This search looks among 12 crystals that contain tantalum for a maximum zone-centre phonon frequency without LO shift of 509.38 cm⁻¹, within 20.00 cm⁻¹, calculating one candidate at a time with MACE-MPA-0 in MACE. Values of the volume per atom from earlier calculations are collected below for all candidates.

| candidate | volume per atom (Å³) |
|---|---|
| TiTa4NbC2N4 (P3m1) | 10.91 |
| Sr2LaTaAs4 (C2/m) | 26.71 |
| Ba2ScTaO6 (Pmm2) | 14.54 |
| TiTaCo5Ru (Pmm2) | 12.40 |
| SrTaRu2Si2 (P4mm) | 19.78 |
| TaCrN2 (P-6) | 9.95 |
| TaWGe2 (P4/mmm) | 17.11 |
| Zr3Ta3Al2C4 (P3m1) | 14.42 |
| TaNb3 (Pm-3n) | 18.67 |
| HfTiTa2Si4 (R3m) | 16.98 |
| Ta2NbN3 (Amm2) | 10.89 |
| TaMoB4 (Pmmm) | 9.00 |

Guiding the choice here is a trend from earlier results for crystals that contain tantalum, in which a larger volume per atom mostly comes with a lower maximum zone-centre phonon frequency without LO shift.

Starting with TiTaCo5Ru, the maximum zone-centre phonon frequency without LO shift comes out as 251.53 cm⁻¹. Too low. Next comes TaMoB4, whose volume per atom is smaller at 9.00 Å³, and it gives 771.49 cm⁻¹. A straight line through the last two results puts the target at a volume per atom of about 10.71 Å³. Of those left, Ta2NbN3 comes nearest (10.89 Å³), and it gives 527.44 cm⁻¹. With the target of 509.38 cm⁻¹ met within the tolerance, this crystal is the one that was looked for.